Question: which of 9 crystals of space group I-4 has a band gap of 3.14 eV, within 0.20 eV? The band gap is calculated with HSE06@PBE in GPAW, one candidate at a time. All crystal structures had been relaxed with another method, PBEsol, before these runs.

The mean atomic mass of each candidate is already known:

| candidate | mean atomic mass (u) |
|---|---|
| Li2GePbTe4 | 101 |
| BaCdW2O8 | 62 |
| Mg5Te4Se | 71 |
| Li2GePbSe4 | 76 |
| Si5GeN8 | 23 |
| ZnSO4 | 27 |
| ZnCdC4S4N4 | 29 |
| KLaAu4O8 | 78 |
| Al4SbAs2P | 51 |

The choice is guided by earlier results for crystals of space group I-4: a higher mean atomic mass has mostly come with a smaller band gap. The first candidate, Li2GePbSe4, gives 1.29 eV. Since the result falls short of the target, the next candidate is chosen with a lower mean atomic mass. This is BaCdW2O8, with a mean atomic mass of 62 u, and its calculation yields 4.46 eV. From the last two results, a straight line points to a mean atomic mass near 68 u. Mg5Te4Se is nearest among those left, with 71 u, and gives 3.18 eV. The result meets the target of 3.14 eV, which ends the search with this crystal.